This section looks for a crystal among 11 crystals that contain hafnium whose mean nearest-neighbour distance is 2.546 Å, give or take 0.020 Å. Candidates are calculated one by one with MACE-MPA-0 in MACE 0.3.16.

We already know the mean atomic mass of each candidate, collected in the table below.

| candidate | structure | mean atomic mass (u) |
|---|---|---|
| Hf5NbN6 | P-3m1 | 89 |
| Hf3N2 | R-3c | 113 |
| Ba2ZrHfO6 | P4/mmm | 64 |
| HfCoBi | half-Heusler | 149 |
| BaSrZrHfO6 | P4/nmm | 59 |
| KScHf2O6 | Amm2 | 54 |
| HfVO4 | P-4m2 | 49 |
| Hf2NbVN4 | Pmm2 | 70 |
| HfMoSe4 | Cmmm | 98 |
| ZrHfCu2 | Pmma | 99 |
| Hf4TiC5 | Immm | 82 |

Earlier work on crystals that contain hafnium suggests a helpful rule for them: where the mean atomic mass is higher, the mean nearest-neighbour distance is mostly larger as well. This guides the choice.

First up is Ba2ZrHfO6, which gives 2.281 Å. The last result is too low, which points to a crystal with a higher mean atomic mass. For ZrHfCu2, with 99 u, we get 2.672 Å. From a linear estimate based on the last two results, the target lies at a mean atomic mass of about 88 u. Among those left, Hf5NbN6 is nearest (89 u) and gives 2.247 Å. A linear estimate from the last two results points to a mean atomic mass near 96 u. The nearest remaining candidate is HfMoSe4, at 98 u, which yields 2.559 Å. This crystal fits the target of 2.546 Å, which ends the search.